Among 14 crystals that contain thallium, one is sought whose elastic constant C13 is 69.77 GPa, within 3.00 GPa. Each candidate is calculated in turn, using MACE-MPA-0 in MACE 0.3.16.

The table below lists the mean nearest-neighbour distance of each candidate. These values come from earlier calculations.

```
candidate,mean nearest-neighbour distance (Å)
Tl2CdSe2O6 (R-3m),2.0253
CsTlI2 (P4/mmm),3.8276
TlBO3 (R-3c),1.5692
ScTlTeSe (R3m),2.9508
Tl3BrCl2 (P-6m2),3.3091
Li2TlCuO2 (I4mm),2.0539
DyTlTeSe (R3m),3.0831
Ti12Zn2TlSn (P-6m2),2.8886
Cs4TlCl5 (I4),3.3142
TlCuS2 (P-4m2),2.3990
YTlSeS (R3m),2.9104
Sc2TlP3 (P-6m2),2.6970
Zn3Tl2TeN2 (P6/mmm),2.3295
LuTlSeS (R3m),2.8701
```

Earlier work on crystals that contain thallium gives a rule. A larger mean nearest-neighbour distance mostly means a lower elastic constant C13. The search follows this rule.

1. The search starts with CsTlI2. It gives 5.66 GPa.
2. The result is too low. The next candidate is Li2TlCuO2, with a smaller mean nearest-neighbour distance of 2.0539 Å. It gives 39.31 GPa.
3. The value is too low. So the search moves to a smaller mean nearest-neighbour distance. The next candidate is TlBO3 (1.5692 Å), which gives 72.17 GPa.

TlBO3 gives 72.17 GPa, which meets the target.